For GaN (wurtzite), runs with Tersoff in LAMMPS were used to locate the biaxial strain in the (0001) plane that gives an in-plane stress of -3.44 GPa ± 0.60 GPa. Results exist for the settings -1.5, -0.75, +0.75 and +1.5 % only. Intermediate settings were not computed.

The first run, at -1.5 %, gives -6.59 GPa. As more stretching needs more tensile stress, and the value obtained so far was too low, the search continued with +0.75 %. The result was 3.11 GPa.

On a straight line through the last two results, the target lies at approximately -0.77 %. At -0.75 %, the closest available setting, the value is -3.23 GPa. The search therefore ends, having required three runs in total.